The task is to find out at which pressure the density of CdPbTeSe (R3m) equals 8.25 g/cm³, within 0.05 g/cm³, using calculations with PBE in VASP. Only the settings 0, 2, 4, 6 and 8 GPa can be used for the runs, so we have to pick from this list.

The first run, at 0 GPa, gives 7.47 g/cm³. So far the value is too low. Here some physics helps: pressure raises the density. Following that, we try 4 GPa and get 8.02 g/cm³.

A straight line through the last two runs reaches the target at about 5.7 GPa. The nearest setting available is 6 GPa, and it gives 8.25 g/cm³. That is close enough to the target of 8.25 g/cm³, so the search stops here after three runs.